Which of 9 bromine-doped crystals has a change in volume per atom of 2.2 %, within 0.1 %? The change in volume per atom is calculated with PBEsol in the unnamed code, one candidate at a time. Each candidate's distance to the site's neighbours, known from earlier calculations, is given in the following table.

```
candidate	crystal structure	defect	mean distance to neighbours (Å)
CuCSN	R3m	Br-doped, cell of 32 atoms	1.7857
GaP	zinc blende	Br-doped, cell of 32 atoms	2.7363
Sn2SeS3	R-3m	Br-doped, cell of 24 atoms	2.8751
Cu2AgPS4	Pmn2_1	Br-doped, cell of 32 atoms	2.6032
BiSb3Te5Se	P1	Br-doped, cell of 30 atoms	3.2070
HfC	rock salt	Br-doped, cell of 32 atoms	2.5240
MgCdSeS	Pmm2	Br-doped, cell of 32 atoms	2.8106
Hg2SeS	P3m1	Br-doped, cell of 32 atoms	2.9428
BaScCuSe3	Cmcm	Br-doped, cell of 36 atoms	2.7726
```

Guiding the choice here is a trend from earlier results for bromine-doped crystals, in which a larger distance to the site's neighbours mostly comes with a smaller change in volume per atom. Starting with Br-doped BaScCuSe3, the change in volume per atom comes out as 0.7 %. Too low. Next comes Br-doped HfC, whose distance to the site's neighbours is smaller at 2.5240 Å, and it gives 3.7 %. Drawing a straight line through the last two results points to a distance to the site's neighbours of about 2.6483 Å. Br-doped Cu2AgPS4, with 2.6032 Å, is nearest among those left and gives 2.7 %. Br-doped GaP follows, as its distance to the site's neighbours of 2.7363 Å is larger and the last result was too high. The result is 2.2 %. The search is complete, since this crystal's result is within the tolerance.